Dependence of the volume per atom of HfGe2SnO8 (Cmm2) on biaxial strain in the (001) plane

At which biaxial strain in the (001) plane does HfGe2SnO8 (Cmm2) reach a volume per atom of 11.217 Å³, within 0.020 Å³? This is determined by calculations with PBEsol in CP2K. Runs exist for 0, +0.75, +1.5 and +2.25 % only. Other settings are not covered.

At 0 %, the first calculation yields 11.115 Å³.

+1.5 % is chosen next. The value so far is too low, and stretching a crystal usually gives it more volume. The run with +1.5 % gives 11.347 Å³.

From the last two points, a straight line predicts the target at about +0.66 %. Running at +0.75 %, the nearest available value, gives 11.230 Å³.

The result matches 11.217 Å³ within the tolerance. The search ends after three runs.

For reference, the complete list of runs follows, ordered by time of execution.

| strain (%) | volume per atom (Å³) |
|---|---|
| 0 | 11.115 |
| 1.5 | 11.347 |
| 0.75 | 11.230 |